# Biaxial strain in the (001) plane required for a target mean nearest-neighbour distance in Al2CuAg2 (Immm)

The question was at which biaxial strain in the (001) plane the mean nearest-neighbour distance of Al2CuAg2 (Immm) reached 2.670 Å, within 0.001 Å. It was answered with PBE calculations in VASP 6.6.1. Runs were available for -1, -0.5, 0, +0.5 and +1 %, and only for these.

At 0 %, the starting point, the result was 2.674 Å. Too high so far. The direction could not be told from one run, so a run at −1 % was added, which gave 2.683 Å. A linear estimate from the last two runs put the target at about +0.44 %. The run was made at +0.5 %, the closest setting available, and gave 2.670 Å. The result lay within the tolerance of the target, so no further runs were made.

All runs are collected in the table below, in the sequence in which they were performed.

| strain (%) | mean nearest-neighbour distance (Å) |
|---|---|
| 0 | 2.674 |
| −1 | 2.683 |
| 0.5 | 2.670 |